The task was to find, by calculation with PBE in CP2K 2026.2, the biaxial strain in the (010) plane at which WMo (Cmmm) has a volume per atom of 16.15 Å³ within 0.04 Å³. Keep in mind that we can run it at -2, -1, 0, +1 and +2 %, and at no other setting.

I started at 0 %, which gave 15.90 Å³.
The value so far is too low. Since stretching a crystal usually gives it more volume, the next setting belongs on the side that corrects this, so I tried +1 %, which gives 16.08 Å³.
Since the last step helped but didn't go far enough, I continued to +2 %. The result was 16.26 Å³.
+1 % and +2 % are neighbouring settings, and the target of 16.15 Å³ lies between their results, but neither comes within the tolerance. The closer of the two is +1 %, at 16.08 Å³. A straight line between the two results would reach 16.15 Å³ at about +1.4 %.

The table below lists every run from the steps above, in the order they were done.

| strain (%) | volume per atom (Å³) |
|---|---|
| 0 | 15.90 |
| 1 | 16.08 |
| 2 | 16.26 |